Calculations with PBE in SIESTA 5.4.2 were used to determine at which strain along [11-20] under uniaxial stress the transverse strain of LuYO3 (P3m1) came to −0.41 %, within 0.05 %. The calculations were restricted to the settings -1, -0.5, +0.5 and +1 %, and no other values were accessible.

The search began at −0.5 %, which gave 0.23 %. The value so far was too high. Since a crystal that is stretched in one direction usually shrinks across it, the next run used +1 %, which gave −0.43 %. The result lay within the tolerance of the target, so the search for −0.41 % was complete after two runs. Interpolation between the runs put the setting for exactly −0.41 % at about +0.955 %.